The goal is to find the biaxial strain in the (111) plane at which the mean nearest-neighbour distance for SrGeO3 (cubic perovskite) comes to 2.04 Å, within 0.01 Å. I ran PET-OMat-S calculations in UPET 0.3.1 at several settings. We can only run at -3.6, -2.4, -1.2 and 0 %, which means the closest match among those is the best we can report.

The first run, at -2.4 %, gives 2.06 Å.

The current value is too high, and stretching a crystal usually moves its atoms apart. That makes -3.6 % the sensible next step. It gave 2.04 Å.

This one is inside the tolerance, which ends the search.